The biaxial strain in the (001) plane at which Al3In2As4P (Imm2) reaches a desired band gap

To find where the band gap of Al3In2As4P (Imm2) comes to 1.54 eV, within 0.01 eV, we vary the biaxial strain in the (001) plane and calculate each setting with r2SCAN+D3(BJ) in VASP. Before these calculations, PBEsol relaxes the crystal structures. We can compute the crystal only at 0, +1, +2 and +3 %.

The first run, at 0 %, gives 1.59 eV.

The search starts at an extreme setting, and the value there is too high. That leaves only one direction to go. Setting +2 % comes next and yields 1.53 eV. That meets the target of 1.54 eV within the tolerance, so no further runs are needed.